The biaxial strain in the (001) plane at which NbMoN2 (Cm) reaches a given in-plane stress

The runs below search for the biaxial strain in the (001) plane that gives NbMoN2 (Cm) an in-plane stress of −15.637 GPa, allowing 1.000 GPa either way. They were done with PBEsol in Quantum ESPRESSO 7.5. The settings covered by the runs are -2, -1, +1 and +2 %. No other settings can be checked with this data.

The first setting tried is +2 %, and the result is 13.881 GPa. The value so far is too high. Since more stretching needs more tensile stress, the next run uses +1 %, which gives 7.172 GPa. A linear estimate from the last two runs gives about −2.4 %. The next run is therefore at −2 %, the nearest available setting, and the result is −16.006 GPa. This meets the target of −15.637 GPa within the tolerance. The search took three runs in total.